This section follows a search for the pressure that gives TiC (rock salt) a shear modulus of 198.68 GPa, within 1.00 GPa, the shear modulus being calculated with PBEsol in Quantum ESPRESSO 7.5. The search is confined to the settings 0, 3, 6 and 12 GPa, since these are the only ones at which a run can be made.

At 3 GPa, the starting point, the result is 194.21 GPa. Being too low, this calls for a change of setting, but its direction cannot be told from one run. A second run at 0 GPa gives 189.11 GPa. A linear estimate from the last two results places the target at about 5.6 GPa, so the next run is made at 6 GPa, the closest setting available, and gives 199.19 GPa. At 6 GPa the value of 199.19 GPa is close enough to 198.68 GPa, and the search is complete after three runs.